The aim is to find, among 12 films that contain indium, one with a surface energy of 1.487 J/m², within a tolerance of 0.050 J/m². The calculations use r2SCAN in VASP and are done one candidate at a time.

Earlier calculations give the mean nearest-neighbour distance for every candidate, as shown in the following table.

```
candidate          crystal structure    film  mean nearest-neighbour distance (Å)
In2O3(001)                      C2/m  13.2 Å                               2.1271
GaIn2Te3(100)                   C2/m  19.2 Å                               2.9502
Al2InBP4(11-20)                 P3m1   3.8 Å                               2.1656
InN(110)                 zinc blende  14.1 Å                               2.1356
AlIn2Sb3(100)                  I-4m2   9.2 Å                               2.7514
GaIn2Te2Se(11-20)               P3m1   8.4 Å                               2.7600
Na3In2CoO6(010)                 C2/m  14.1 Å                               2.0892
In4CdP4Se(11-20)                 R3m   4.2 Å                               2.4862
LiIn(110)                  CsCl type   9.4 Å                               2.9716
InSb(10-10)                 wurtzite   8.0 Å                               2.7997
In2SbAs(11-20)                   R3m   8.9 Å                               2.6814
AlGaInAs3(11-20)                P3m1   8.2 Å                               2.4665
```

For films that contain indium, earlier results suggest that a larger mean nearest-neighbour distance usually comes with a lower surface energy, and the search follows this.

First we calculate AlGaInAs3(11-20), which gives 0.648 J/m². Since the value falls short of the target, Na3In2CoO6(010) was taken next because of its smaller mean nearest-neighbour distance of 2.0892 Å. The result is 1.514 J/m². This is the crystal we were looking for, and the search ends here.